The volume per atom of Te (P3_121) is to be brought to 32.54 Å³, within 0.01 Å³, by adjusting the strain along [1-100] under uniaxial stress. Each setting is calculated with PET-OMat-S+D3(BJ) using UPET. Calculations are available only at the following settings: -4.5, -3, -1.5 and 0 %.

The search begins at −4.5 %, which gives 32.49 Å³. Because stretching a crystal usually gives it more volume, a value that is too low points the search towards −1.5 %, where the result is 32.64 Å³.

A linear estimate based on the last two runs gives about −3.5 %. Taking the nearest available setting, −3 %, the result is 32.54 Å³. The result agrees with the target of 32.54 Å³ within the tolerance, so the search stops here.